### Screening crystals that contain rhenium for a target maximum zone-centre phonon frequency without LO shift

Among 12 crystals that contain rhenium, one with a maximum zone-centre phonon frequency without LO shift within 20 cm⁻¹ of 360 cm⁻¹ is sought. Calculations are performed with PBEsol in VASP for a single candidate at a time. Earlier calculations provide the mean nearest-neighbour distance for every candidate, as given in the following table.

```
candidate	structure	mean nearest-neighbour distance (Å)
CsRe2P2	I4/mmm	2.648
GaCoRe2	Heusler	2.575
LuAlNiRe	F-43m	2.715
ReW	Cmmm	2.694
TiTaRe2	P4mm	2.698
AlFeRe2	Pmmm	2.509
TiRe	CsCl type	2.669
Sr2VReO6	Fm-3m	2.088
Ta2RuRe	Heusler	2.733
AgRe2	Fmmm	2.612
Re2W3	R-3m	2.680
NaReO4	I4_1/a	1.875
```

In earlier results for crystals that contain rhenium, the crystals with a larger mean nearest-neighbour distance mostly have a lower maximum zone-centre phonon frequency without LO shift. The search makes use of this.

Starting with NaReO4, one obtains a maximum zone-centre phonon frequency without LO shift of 961 cm⁻¹. The value is above the target. A larger mean nearest-neighbour distance is therefore sought, and AlFeRe2 (2.509 Å) is calculated next, giving 373 cm⁻¹. This crystal therefore meets the target of 360 cm⁻¹, and the search concludes after two runs.